BaO (rock salt): solving for the pressure at a given maximum zone-centre phonon frequency without LO shift

Target: a maximum zone-centre phonon frequency without LO shift of 129.9 cm⁻¹ for BaO (rock salt), give or take 2.0 cm⁻¹. The setting to find is the pressure. Calculations are done with r2SCAN in the unnamed code. The available settings are 0, 2, 4 and 8 GPa. There are no runs at any other setting.

At 0 GPa, the result is 103.9 cm⁻¹.

Too low at an extreme setting means the search can only move one way. The next run uses 2 GPa and returns 118.0 cm⁻¹.

On a straight line through the last two results, the target sits at about 3.7 GPa. At 4 GPa, the nearest setting, we get 129.6 cm⁻¹.

This lies within the tolerance of the target, and the search is done.